Among 10 crystals that contain silicon, one was sought with a maximum zone-centre phonon frequency without LO shift of 759.7 cm⁻¹, within 4.0 cm⁻¹. The PET-OMat-S calculations, run in UPET 0.3.1, took one candidate at a time. The known mean atomic mass of the candidates is shown in the following table.

| candidate | mean atomic mass (u) |
|---|---|
| CoNi5Si2Ge (Amm2) | 53.47 |
| LaPt2SiGe (Pmm2) | 125.96 |
| TiCoRu3Si10 (R3m) | 46.06 |
| NiIrSi (P6_3/mmc) | 93.00 |
| CdAgAuSiSe4 (I-4) | 95.15 |
| MgSiO3 (R-3) | 20.08 |
| Ni2Pd2SiGe3 (Pm) | 72.03 |
| ZrHfSiGe (Pmm2) | 92.61 |
| BaTiInSi2 (Cmmm) | 71.24 |
| Cs3NbAl2Si3 (P-62m) | 69.98 |

For crystals that contain silicon, earlier results suggested that a higher mean atomic mass usually meant a lower maximum zone-centre phonon frequency without LO shift, so the search followed that lead. The first candidate was TiCoRu3Si10, with a maximum zone-centre phonon frequency without LO shift of 378.6 cm⁻¹. The value was too low, pointing to a lower mean atomic mass. The next candidate, MgSiO3 with 20.08 u, gave 761.5 cm⁻¹. This was the crystal in question, since its value lay within the tolerance of the target.